# Target minimum direct gap within a group of films that contain aluminium

This entry searches 12 films that contain aluminium for one with a minimum direct gap of 0.919 eV, within 0.100 eV. Candidates are calculated one by one with PBE in VASP 6.6.1. Known mean nearest-neighbour distance, taken from earlier calculations, per candidate:

```
candidate             crystal structure                    film  mean nearest-neighbour distance (Å)
Al3Ga2InSb6(100)                     C2                  20.0 Å                               2.6991
GaAlSb2(010)                         Cm                  11.0 Å                               2.6805
Al5Ga5In5As9P6(010)                   –  10 Å, P at the surface                               2.4636
Al2Ga2SiO8(001)                    C2/m                   7.5 Å                               1.8138
MgAl2C2(10-11)                    P-3m1                   7.9 Å                               2.0843
AlB2N3(100)                       I-4m2                   6.8 Å                               1.5968
AlGaIn2Sb4(11-20)                   R3m                   6.8 Å                               2.7534
AlN(001)                      rock salt                  12.2 Å                               2.0251
LaAlO3(100)                      I4/mcm                  10.8 Å                               1.9860
Al4GaAs5(11-20)                     R3m                   8.1 Å                               2.4600
AlGaSbAs(11-20)                     R3m                   8.5 Å                               2.5285
Li3Sc2AlAs3I3(10-10)               P31m                   6.0 Å                               2.6167
```

For films that contain aluminium, earlier results indicate that the minimum direct gap is mostly smaller where the mean nearest-neighbour distance is larger. The search uses this to decide which candidate to try.

Al4GaAs5(11-20) is calculated first. It gives 1.466 eV. Too high, so the search moves to a larger mean nearest-neighbour distance. GaAlSb2(010) has 2.6805 Å and gives 0.690 eV. A straight line through the last two points meets the target near a mean nearest-neighbour distance of 2.6154 Å. Among those left, Li3Sc2AlAs3I3(10-10) is nearest with 2.6167 Å. Its result is 0.737 eV. This is too low. The next candidate is AlGaSbAs(11-20), whose mean nearest-neighbour distance is smaller, at 2.5285 Å. It gives 0.922 eV. That matches 0.919 eV. Search done after four runs.